We search 13 films with (010) faces that contain sulfur for one with an ionisation energy of 4.8 eV, within 0.1 eV. One candidate at a time is calculated with HSE06 in VASP. The crystal structures were relaxed beforehand with a different method, PBEsol. The table below lists the band gap for each candidate. These values come from earlier calculations.

| candidate | crystal structure | film | band gap (eV) |
|---|---|---|---|
| Hg2SeS(010) | Cm | 10.6 Å | 1.47 |
| V2SO4(010) | – | 12 Å, S at the surface | 2.05 |
| CsSO2F(010) | Pnma | 12.6 Å | 5.86 |
| Sn2TeS(010) | Cm | 8.5 Å | 1.12 |
| AlAgSeS(010) | Cc | 8.2 Å | 2.84 |
| ZrTiS4(010) | P2_1/m | 7.3 Å | 1.81 |
| Ge3Te2S(010) | Cm | 4.0 Å | 1.19 |
| Bi4Te3S3(010) | Cm | 8.4 Å | 1.47 |
| Ga10Hg5Se6S4(010) | – | 9 Å, S at the surface | 1.38 |
| NaBS2(010) | P2_1/c | 8.2 Å | 3.26 |
| Cu2SnS3(010) | Cc | 17.2 Å | 0.88 |
| Ge3TeSeS(010) | Cm | 7.9 Å | 1.18 |
| GeSn4Te2S3(010) | R3m | 8.3 Å | 1.23 |

The choice is guided by earlier results for films with (010) faces that contain sulfur. In these, the crystals with a larger band gap mostly also have a higher ionisation energy.

Candidate 1 is AlAgSeS(010), with a calculated ionisation energy of 6.4 eV.

This is too high, so the next candidate should have a smaller band gap. We take Sn2TeS(010), whose band gap is 1.12 eV. It gives 4.8 eV.

The value is within the tolerance. This crystal is therefore the one sought, and the search ends after two runs.